We searched for the strain along [001] under uniaxial stress at which the volume per atom of AlInSbAs (Pmm2) equals 28.650 Å³ to within 0.020 Å³. All runs used PBEsol as implemented in GPAW 26.7.0. Calculations are available only at 0, +1.2, +2.4 and +3.6 %.

The first run, at 0 %, gave 28.326 Å³. So far the result is too low. It is known that stretching a crystal usually gives it more volume. The search therefore moves to +1.2 %. There the value is 28.435 Å³.

The last two runs define a straight line that meets the target at roughly +3.6 %. The nearest setting we could use was +3.6 %, and it gave 28.661 Å³. This lies within the tolerance of the target value. No further runs are needed.